Search over biaxial strain in the (0001) plane for the band gap of SiC (P6_3mc)

Calculations with LDA in GPAW 26.7.0 determine the biaxial strain in the (0001) plane at which the band gap of SiC (P6_3mc) comes to 2.193 eV, within 0.010 eV. Structures used here come from an earlier relaxation with PBEsol. Runs are available only at -2.4, -1.6, -0.8 and 0 %.

Starting at 0 % gives a value of 2.247 eV. The starting setting lay at the limit of the range, and its value exceeded the target. All remaining candidates lay on one side of it. -1.6 % was tried next and gave 2.116 eV. A linear estimate points to roughly -0.66 %, so the next run is at the nearest setting, -0.8 %. It gives 2.189 eV. The value is close enough to the target, so no further run is needed. The search took three runs.